For Ga6AgIr (P-6m2), the pressure yielding a density of 9.125 g/cm³ to within 0.030 g/cm³ is sought. PET-OMAD-S calculations with UPET are used for this purpose. Runs could be performed at 0, 2, 4 and 6 GPa only.

At 2 GPa, a value of 8.950 g/cm³ is obtained. 6 GPa was tried next, because the value so far was too low and pressure raises the density. It gave 9.277 g/cm³. A straight line through the last two runs reaches the target at about 4.1 GPa. The nearest available setting, 4 GPa, gives 9.122 g/cm³. The result falls within the tolerance, and the search was terminated at this point.